To see where the minimum optical phonon frequency of VAlFe2 (Heusler) comes to 221.03 cm⁻¹ within 1.00 cm⁻¹, I varied the biaxial strain in the (110) plane and calculated each case with PBE in VASP. The settings available to me are -2, -1, 0, +1 and +2 %, and nothing in between.

The first calculation was at −1 %. It came out at 235.59 cm⁻¹. The value was above the target. Since a single run doesn't show the direction, I made a second one at +1 %, which gave 221.34 cm⁻¹. This meets the target of 221.03 cm⁻¹ within the tolerance, and I ended the search after two runs.